The search looks for the strain along [100] under uniaxial stress that brings the density of Ta2FeRuPb4O12 (I4/mmm) to 9.683 g/cm³ within 0.004 g/cm³, using MACE-MPA-0 calculations in MACE. Calculations can be run at -3, -2, -1 and 0 % and at no other settings.

A first run at 0 % yields 9.596 g/cm³. With the value too low, the search moves toward -2 % because stretching a crystal usually lowers its density. That run gives 9.654 g/cm³. The last two runs give a linear estimate of about -3.0 %, so the next run is at -3 %, the nearest available setting. It gives 9.683 g/cm³. The result lies within the tolerance of the target, and the search stops after three runs.